### Finding the pressure that gives ZnCd3Se4 (Pm) a chosen volume per atom

At what pressure does the volume per atom of ZnCd3Se4 (Pm) reach 24.1 Å³, within 0.3 Å³? We answer this with calculations using Stillinger-Weber in LAMMPS. Only the following settings are available for runs: 0, 2, 4 and 8 GPa.

The first run, at 0 GPa, gives 26.4 Å³. Because pressure lowers the volume per atom, a result that is too high points toward 2 GPa. Running at 2 GPa, we obtain 25.5 Å³. Drawing a straight line through the last two results, we expect the target near 5.1 GPa. We run at 4 GPa, the closest setting available, and obtain 24.7 Å³. The change was in the right direction but too small. Going further, to 8 GPa, we find 23.4 Å³. Between 4 GPa and 8 GPa, which are adjacent settings, the result crosses the target of 24.1 Å³. Neither of them is within the tolerance, however. Of the two, 4 GPa comes closest with 24.7 Å³. Drawing a straight line between the two results, we would expect the target at about 5.8 GPa.